Which of these 10 crystals that contain bromine reaches a band gap of 4.3 eV? A miss of up to 0.2 eV is allowed. We compute the band gap of one candidate after another, using PBEsol+SOC in GPAW 26.7.0. The geometries come from an earlier relaxation with PBEsol.

The table below gives the known mean atomic mass of each candidate.

| candidate | mean atomic mass (u) |
|---|---|
| CaBr2 (Pnnm) | 66.63 |
| Ca2Br3Cl (Pm) | 59.22 |
| Cs2SnI4Br2 (I4/mmm) | 116.88 |
| LaBr3 (P6_3/m) | 94.66 |
| Cu2AsBr (P3m1) | 70.48 |
| SrLi4Se2Br2 (P4/mmm) | 48.13 |
| Ca2BrCl3 (Pm) | 44.40 |
| CsKIBr (P4mm) | 94.70 |
| Cs2SnI4BrCl (I4mm) | 111.94 |
| CaBrCl (P2/m) | 51.81 |

Earlier results for crystals that contain bromine show a pattern. Those with a higher mean atomic mass mostly have a smaller band gap. This guides our choice.

We begin with LaBr3. It gives 3.0 eV.

Too low. The next candidate should have a lower mean atomic mass. We take CaBr2 (66.63 u), which gives 4.3 eV.

So this crystal is the one sought. We stop here.